We looked among 10 silicon vacancies for one whose defect formation energy came to 2.80 eV, within 0.10 eV, calculating one candidate after another with LDA in the unnamed code.

The table below shows the maximum shift of a host atom for every candidate, taken from earlier calculations.

<table>
<tr><th>candidate</th><th>crystal structure</th><th>defect</th><th>max. shift of a host atom (Å)</th></tr>
<tr><td>CoPd2RuSi8</td><td>P2/m</td><td>Si vacancy (next to 2 Co, 1 Pd, 1 Ru and 6 Si), cell of 23 atoms</td><td>0.161</td></tr>
<tr><td>Co3PdSi8</td><td>Cmmm</td><td>Si vacancy (next to 4 Co and 6 Si), cell of 23 atoms</td><td>0.149</td></tr>
<tr><td>Si3GeSnC3</td><td>P3m1</td><td>Si vacancy (site 1 of 3), cell of 31 atoms</td><td>0.251</td></tr>
<tr><td>Si3Ge4Sn</td><td>P3m1</td><td>Si vacancy (site 3 of 3), cell of 31 atoms</td><td>0.523</td></tr>
<tr><td>PdPtSiGe</td><td>Pm</td><td>Si vacancy (next to 2 Pd and 4 Pt), cell of 31 atoms</td><td>0.157</td></tr>
<tr><td>CeIr2Si2</td><td>P4/nmm</td><td>Si vacancy (4-fold site), cell of 29 atoms</td><td>0.186</td></tr>
<tr><td>Si4GeSn3</td><td>P-43m</td><td>Si vacancy, cell of 31 atoms</td><td>0.372</td></tr>
<tr><td>RuSi</td><td>P2_13</td><td>Si vacancy, cell of 31 atoms</td><td>0.106</td></tr>
<tr><td>Si4Ge3C</td><td>P-43m</td><td>Si vacancy, cell of 31 atoms</td><td>0.408</td></tr>
<tr><td>SiO2</td><td>P4_2/mnm</td><td>Si vacancy, cell of 23 atoms</td><td>0.132</td></tr>
</table>

Previous calculations on silicon vacancies had shown a tendency for the defect formation energy to be lower when the maximum shift of a host atom was larger. That tendency guided which candidate came next. The calculation for the Si vacancy in CeIr2Si2, the first candidate, gave 2.51 eV. Since the value was below the target, the Si vacancy in CoPd2RuSi8 was tried next, with a smaller maximum shift of a host atom of 0.161 Å. The result was 2.21 eV. The value for the Si vacancy in CoPd2RuSi8 ended up further from the target, so the maximum shift of a host atom evidently did not settle everything. The search proceeded. Since the value was below the target, the Si vacancy in SiO2 was tried next, with a smaller maximum shift of a host atom of 0.132 Å. The result was 14.89 eV. A straight line through the last two results put the target at a maximum shift of a host atom of about 0.160 Å. Of the remaining candidates, the Si vacancy in PdPtSiGe came nearest, with 0.157 Å, and it gave 1.53 eV. With the result too low, the next pick was the Si vacancy in Co3PdSi8, whose maximum shift of a host atom was smaller at 0.149 Å. It gave 2.75 eV. The match was close enough to 2.80 eV, and the search among the crystals ended with this one.